Target density in crystals that contain sulfur

We look for a density of 6.695 g/cm³, within 0.200 g/cm³, among 10 crystals that contain sulfur. Each candidate gets its own PBE+D3 calculation in CP2K 2026.2. The following table gives the mean atomic mass, known in advance, for all candidates:

| candidate | structure | mean atomic mass (u) |
|---|---|---|
| Sn4Te2Se5S | P3m1 | 96 |
| NaBiS2 | I4_1/amd | 74 |
| Hg2SeS | P3m1 | 128 |
| Cd2Hg2SeS3 | P3m1 | 100 |
| CaS | rock salt | 36 |
| Cd2SeS | R-3m | 84 |
| BaS2 | C2/c | 67 |
| GaInS3 | R3c | 56 |
| Na2Li2SeS3 | P3m1 | 29 |
| Bi2Sb2TeSe2S3 | Pm | 104 |

Among crystals that contain sulfur, those with a higher mean atomic mass mostly have a higher density. We use this trend to choose the next candidate.

First comes BaS2. The calculated density is 3.789 g/cm³.

This is too low. The next candidate should have a higher mean atomic mass. Hg2SeS, at 128 u, gives 7.652 g/cm³.

Drawing a straight line through the last two points gives a mean atomic mass near 113 u. Bi2Sb2TeSe2S3, at 104 u, is the nearest remaining choice. It yields 6.274 g/cm³.

The range from 104 u to 128 u is where the wanted mean atomic mass should lie. That range follows from the results so far and the rule that guided the search. It contains no untried candidate. The closest result was 6.274 g/cm³, for Bi2Sb2TeSe2S3. The search ends here without a match.